Screening crystals of space group Pmm2 that contain nitrogen by formation energy

Task: find, among 13 crystals of space group Pmm2 that contain nitrogen, a crystal whose formation energy is -0.8478 eV/atom (tolerance 0.0600 eV/atom). Method: rev-vdW-DF2, program: Quantum ESPRESSO, one candidate per run.

The table below gives the known mean atomic mass of each candidate.

```
candidate	mean atomic mass (u)
Al4B4SbN7	23.2
ScBN2	20.9
Al3Ga5N8	33.9
AlB3As2N2	29.7
B2PN	16.7
Al2B2AsN3	24.1
GaBSb2N4	47.5
In2B2PN3	40.5
AlGaB2N4	21.8
InB3As2N2	40.6
GaB3As2N2	35.0
InBPN	42.7
AlBN2	16.5
```

For crystals of space group Pmm2 that contain nitrogen, earlier results indicate that the formation energy is mostly higher where the mean atomic mass is higher. The choice of candidates follows this trend. We start with GaBSb2N4. The result is 0.4545 eV/atom. To lower the result, ScBN2 is taken next, with a lower mean atomic mass of 20.9 u. It gives -0.8536 eV/atom. The tolerance is met, and the search ends with this crystal.